### Finding a target transverse speed of sound within crystals of space group C2/m

Among 14 crystals of space group C2/m, we look for a transverse speed of sound of 2.38 km/s, allowing a tolerance of 0.07 km/s. The transverse speed of sound is computed with PET-OMAD-S in UPET, one candidate at a time. For each candidate, the volume per atom from earlier calculations is given in the table below.

\begin{tabular}{lr}
\hline
candidate & volume per atom (Å³) \\
\hline
ZrTiSn2S8 & 22.0 \\
Ti2W3 & 15.6 \\
Al6CuRu2 & 13.8 \\
ZrHf5N6 & 11.4 \\
AlCuAg & 14.3 \\
TaNb5C2N4 & 10.7 \\
AlCo2CuO4 & 9.8 \\
Ge4TeSe2S & 21.9 \\
InCdS2Br & 23.8 \\
Sn4TeSe2S & 26.7 \\
CdSn5S6 & 23.0 \\
Al3Cu4 & 12.8 \\
Hf4Ti3N7 & 10.6 \\
GeSn2Te4 & 29.7 \\
\hline
\end{tabular}

Earlier results for crystals of space group C2/m show that those with a larger volume per atom mostly have a lower transverse speed of sound. This tendency guides the choice among the candidates.

The first candidate is InCdS2Br, with a transverse speed of sound of 1.97 km/s. This is too low, so a crystal with a smaller volume per atom comes next: Ge4TeSe2S, whose volume per atom is 21.9 Å³. It gives 2.40 km/s. This value agrees with the target of 2.38 km/s within the tolerance, so this crystal is the one looked for.